At which biaxial strain in the (001) plane does the minimum direct gap of CsLiH4SO5 (Cm) come to 5.08 eV? We accept results within 0.02 eV. The calculations use PBE in VASP 6.6.1. Only the following settings are possible for the runs: -3, -1.5, 0, +1.5 and +3 %.

The first result, at 0 %, is 4.97 eV. That is too low. To find out which way to go, we make a second run at -1.5 %. The result is 5.04 eV. We draw a straight line through the last two results. It meets the target at about -2.4 %. So we run at -3 %, the closest available setting, and get 5.08 eV. This is within the tolerance, and the search is finished.